The lattice thermal conductivity at 300 K of GaSb (zinc blende) should come to 31.3 W/(m K), give or take 0.1 W/(m K). We vary the shear strain between [001] and [110] and compute the lattice thermal conductivity at 300 K with PBEsol in the unnamed plane-wave code. Calculations exist for 0, +1.2, +2.4 and +3.6 % and for no other settings.

At +1.2 %, the first run gives 32.1 W/(m K).

The result is above the target. A single run cannot tell the direction, so the next one is at 0 %. It gives 32.7 W/(m K).

A straight line through the last two runs reaches the target near +2.8 %. The closest available setting is +2.4 %, which gives 31.3 W/(m K).

That matches 31.3 W/(m K) within the tolerance, and the search is done.